The question here is which of 13 films with (10-11) faces has a density of states near the Fermi level of 0.68 states/eV per atom, within 0.03 states/eV per atom. I calculated the density of states near the Fermi level for one candidate at a time with PBEsol in the unnamed code. For each candidate, the mean nearest-neighbour distance was already available from earlier calculations. These values are as follows.

```
candidate         crystal structure                     film  mean nearest-neighbour distance (Å)
Al3In2B10(10-11)                  –  10 Å, In at the surface                               1.9106
Th2ZnCu3(10-11)                   –  10 Å, Zn at the surface                               2.6406
ThCu2(10-11)                      –  10 Å, Cu at the surface                               2.6138
AgAu4(10-11)                   R-3m                    9.9 Å                               2.8075
ZrCo6Si6(10-11)              P6/mmm                    3.7 Å                               2.2813
Ti9S2O7(10-11)                    –    7 Å, S at the surface                               2.0116
Ba2Sr6Eu(10-11)                   –  10 Å, Eu at the surface                               3.9742
TiFeO3(10-11)                   R-3                    8.3 Å                               1.8577
Zr3O2(10-11)                   R-3c                   13.8 Å                               2.1915
ZrB2(10-11)                  P6/mmm                    8.6 Å                               2.0045
HfB2(10-11)                  P6/mmm                    6.4 Å                               1.9775
HfFe6Ge6(10-11)              P6/mmm                    3.8 Å                               2.3706
Zr2TiB6(10-11)                    –  13 Å, Ti at the surface                               2.0085
```

For films with (10-11) faces, earlier results indicate that the density of states near the Fermi level is mostly higher where the mean nearest-neighbour distance is larger. I chose the candidates accordingly. I began with HfFe6Ge6(10-11), which gave 0.91 states/eV per atom. To bring the value down, I chose Ti9S2O7(10-11), whose mean nearest-neighbour distance is smaller at 2.0116 Å. Its result was 0.70 states/eV per atom. Its value matches the target of 0.68 states/eV per atom within the tolerance, so this is the crystal I was looking for.